**The bulk modulus of crystals that contain strontium: locating a target value**

Exercise: which of 12 crystals that contain strontium has a bulk modulus of 132.4 GPa, within 4.0 GPa? The bulk modulus is calculated with PBE in VASP 6.6.1, one candidate at a time. Start with what is known. Earlier calculations give the following volumes per atom for the candidates.

```
candidate,structure,volume per atom (Å³)
Sr4Se3S,Pm-3m,30.4
RbKSr2Cl6,Cmmm,34.6
BaSrZr2O6,Pmm2,14.9
Sr2MgReO6,Fm-3m,12.7
BaSrMgWO6,F-43m,13.3
SrTi2PbO6,P4mm,12.9
SrCdPCl,Pmm2,27.3
SrLi3GaTe4,P-43m,32.1
SrTe,rock salt,38.0
SrZnSi3,I4mm,19.6
Sr2Li2AsP,Pmm2,23.5
SrAl2,cubic Laves,23.8
```

To choose, we look at earlier results for crystals that contain strontium. There, a lower bulk modulus mostly goes with a larger volume per atom. Start with SrAl2. Its bulk modulus is 48.0 GPa. The result lies below the target. So we turn to Sr2MgReO6, which has a smaller volume per atom of 12.7 Å³. Its value is 132.6 GPa. This crystal is the one we were looking for.